**Selecting from crystals that contain tellurium by minimum direct gap**

Target: a minimum direct gap of 0.64 eV, within 0.10 eV, among 10 crystals that contain tellurium. Candidates are run one by one with AM05 in VASP. All crystal structures had first been relaxed with r2SCAN.

The mean atomic mass of each candidate is already known:

| candidate | structure | mean atomic mass (u) |
|---|---|---|
| LiPTeO6 | Imma | 29.06 |
| TeO2 | P2_12_12_1 | 53.20 |
| MgPb2TeO6 | Fm-3m | 66.23 |
| LiTaTeO6 | Imma | 45.72 |
| WTeO6 | Cmmm | 50.93 |
| Ge4SnTe5 | Cm | 104.72 |
| Mg4Te3S | Cm | 64.01 |
| Zn4Te3S | Cm | 84.55 |
| TlAgTe | Pnma | 146.62 |
| TeSeO6 | R-3 | 37.82 |

Among crystals that contain tellurium, a higher mean atomic mass has mostly gone with a smaller minimum direct gap in earlier results, and the choice follows this.

First: TeSeO6, with a minimum direct gap of 1.25 eV.

The result exceeds the target, so the search moves to a higher mean atomic mass: Mg4Te3S (64.01 u) yields 1.91 eV.

For Mg4Te3S, the result moved away from the target. Mean atomic mass does not tell the whole story, so the search continues. Being above the target, this pointed towards a higher mean atomic mass, so I took Ge4SnTe5 next, with a mean atomic mass of 104.72 u, and got 0.49 eV.

To bring the value up, Zn4Te3S follows, whose mean atomic mass of 84.55 u is lower. Result: 0.68 eV.

This crystal is the one looked for, found after four runs.